Searching crystals that contain scandium for a target band gap

Which of 12 crystals that contain scandium has a band gap of 2.87 eV, within 0.10 eV? We calculate the band gap with LDA in SIESTA, one candidate after another. The following table shows the formation energy of each candidate, taken from earlier calculations.

| candidate | structure | formation energy (eV/atom) |
|---|---|---|
| ScInO3 | R3c | -3.0253 |
| Sc8TeSe3 | P3m1 | -0.9799 |
| YSc4InN6 | Cmmm | -2.0643 |
| Sc2InN3 | I4/mmm | -1.7419 |
| Sc3Al2InN6 | P3m1 | -1.6768 |
| ScBiO3 | R3m | -2.7026 |
| Sc2InN3 | P2_1/m | -1.7563 |
| Sc2Bi2Te3 | R-3m | -0.2680 |
| ScBN2 | R3m | -1.2594 |
| ScAlO3 | I4/mcm | -3.7085 |
| Y2ScAlO6 | R3 | -3.8965 |
| Sc3AgN | Pm-3m | -1.2053 |

The choice follows a trend from earlier results for crystals that contain scandium: where the formation energy is higher, the band gap is mostly smaller.

The first candidate is ScBiO3, and its band gap comes out as 2.42 eV. To bring the result up, we take a crystal with a lower formation energy, namely ScInO3 at -3.0253 eV/atom. Its result is 2.82 eV. With this value within the tolerance, the search has found its crystal after two runs.